## A crystal with the wanted work function among films with (101) faces

You want to know which of 11 films with (101) faces comes to a work function of 4.53 eV, give or take 0.07 eV. I work through them one at a time with PBEsol in VASP.

The table below lists the mean nearest-neighbour distance of each candidate from earlier calculations.

| candidate | crystal structure | film | mean nearest-neighbour distance (Å) |
|---|---|---|---|
| FeSn2(101) | I4/mcm | 10.2 Å | 2.5906 |
| CaCo2AsP(101) | – | 7 Å, P at the surface | 2.3184 |
| SrCu2As2(101) | I4/mmm | 11.6 Å | 2.5444 |
| La2BiO2(101) | I4/mmm | 7.7 Å | 2.4634 |
| CuO(101) | P4_2/mmc | 5.1 Å | 1.8372 |
| ZnIn2(101) | I4/mcm | 10.5 Å | 2.7988 |
| CrSb2(101) | I4/mcm | 10.6 Å | 2.7059 |
| LaNi2As2(101) | I4/mmm | 3.8 Å | 2.3937 |
| CoNiSi4(101) | P4/mmm | 12.3 Å | 2.2849 |
| RhPb2(101) | I4/mcm | 6.6 Å | 2.7443 |
| Sm2TeO2(101) | I4/mmm | 7.5 Å | 2.3988 |

Earlier results for films with (101) faces show that those with a larger mean nearest-neighbour distance mostly have a smaller work function, and I use that to guide the choice. ZnIn2(101) goes first, at 3.99 eV. Too low, so I move to a smaller mean nearest-neighbour distance. FeSn2(101) has 2.5906 Å and comes out at 4.23 eV. Going by a straight line through the last two results, the target lies near a mean nearest-neighbour distance of 2.3304 Å. The closest remaining candidate is CaCo2AsP(101), at 2.3184 Å, which gives 4.51 eV. This meets the target 4.53 eV within the tolerance, and the search ends with this crystal.